### Looking among crystals of space group C2 for one with a given minimum optical phonon frequency

Among 13 crystals of space group C2, I looked for one with a minimum optical phonon frequency of 80.65 cm⁻¹ (within 3.00 cm⁻¹), calculating the candidates one after another with SevenNet-l3i5 in SevenNet. The candidates and their bulk moduli, as obtained in earlier calculations, are as follows:

```
candidate,bulk modulus (GPa)
La2TaNbO8,110.6
Au2AsPO8,25.9
SiSn3O8,104.9
HfTiSi3Ge,125.4
Ga3In2N5,152.3
ScAlSi2O7,166.4
TiC2O6,90.4
Cu2As2O7,56.0
Zr3Ge3N8,144.1
SiGe3S8,18.5
Mg2Se3C2O3,26.4
YInSi2O7,138.3
TiTaSi3Ge,145.7
```

In earlier results for crystals of space group C2, those with a higher bulk modulus have mostly had a higher minimum optical phonon frequency as well, and this guides the choice here. Cu2As2O7 was calculated first and gives a minimum optical phonon frequency of 56.14 cm⁻¹. The value falls short, so the next choice is TiC2O6, whose bulk modulus of 90.4 GPa is higher. Its result is 82.27 cm⁻¹. This is the crystal we were looking for, so the search stops here.